### Finding the crystal among crystals that contain aluminium with the wanted formation energy

We have 14 crystals that contain aluminium and want one whose formation energy is -1.628 eV/atom, give or take 0.060 eV/atom. The formation energy is calculated with PBE in Quantum ESPRESSO 7.5, one candidate at a time.

The table gives the known mean atomic mass of each candidate.

| candidate | mean atomic mass (u) |
|---|---|
| Al5Co2Rh3 (C2/m) | 56.15 |
| YAlInN3 (P-3m1) | 45.45 |
| AlCo2Cu2 (I4/mmm) | 54.39 |
| Sc5Al3N8 (Pm) | 26.11 |
| Al4GaInB2P8 (Pm) | 35.12 |
| Sc2AlGa3In2O12 (R3) | 37.38 |
| Sc5Al2N7 (C2/m) | 26.91 |
| AlCd3 (P4/mmm) | 91.05 |
| AlNiCu (I4mm) | 49.74 |
| Al3Sb3As5P (P3m1) | 70.98 |
| Al3InP2N2 (Pm) | 35.72 |
| Al3CuPt (P3m1) | 67.91 |
| LaAlSi (P-6m2) | 64.66 |
| Al2InAs2N (I-4m2) | 55.44 |

For crystals that contain aluminium, past results suggest that a higher formation energy usually comes with a higher mean atomic mass. We pick candidates with that in mind. The first candidate is Al5Co2Rh3, and it gives -0.859 eV/atom. Too high. Going to a lower mean atomic mass, we tried Al4GaInB2P8 (35.12 u) and got -0.338 eV/atom. The rule of thumb did not hold for Al4GaInB2P8, whose result is further from the target. Other factors besides the mean atomic mass play a part, so we keep going. To bring the value down to the target, we chose a crystal with a lower mean atomic mass, namely Sc5Al3N8 at 26.11 u. The result is -1.595 eV/atom. The target of -1.628 eV/atom is met by Sc5Al3N8, at -1.595 eV/atom, and we stop there after three runs.